## Selection by effective hole mass among crystals of four elements

Among 9 crystals of four elements, one with an effective hole mass of 1.5 mₑ, within 0.1 mₑ, is sought. The effective hole mass is calculated for one candidate at a time at the PBEsol level with SIESTA. The minimum direct gap of each candidate, as known from earlier calculations, is listed in the following table.

```
candidate          minimum direct gap (eV)
LiGaHg2Te4 (I-4)                     0.591
Zr2HfTiO8 (I-4)                      3.436
BaCaMg4As4 (P2/m)                    1.207
Al4SeC2S (I-4)                       1.354
Ge4PbTe3Se2 (Cm)                     0.297
Na2CdSnS4 (I-42m)                    2.109
Sc6AlInN8 (C2/m)                     0.483
Zn4PTe2Br (Pmm2)                     0.899
Al2BAsP2 (P3m1)                      1.333
```

In previous results for crystals of four elements, the minimum direct gap and the effective hole mass tend to rise together, so a larger minimum direct gap is taken to indicate a larger effective hole mass when candidates are selected.

Al2BAsP2 is calculated first and gives 0.3 mₑ.

As the result is too low, Na2CdSnS4 is calculated next, its minimum direct gap of 2.109 eV being larger. It yields 0.8 mₑ.

Taking a straight line through the preceding two results, a minimum direct gap near 3.195 eV is predicted. Among the remaining crystals, Zr2HfTiO8 (3.436 eV) is nearest and yields 1.5 mₑ.

The target of 1.5 mₑ is thus met by this crystal, and no further candidates were examined.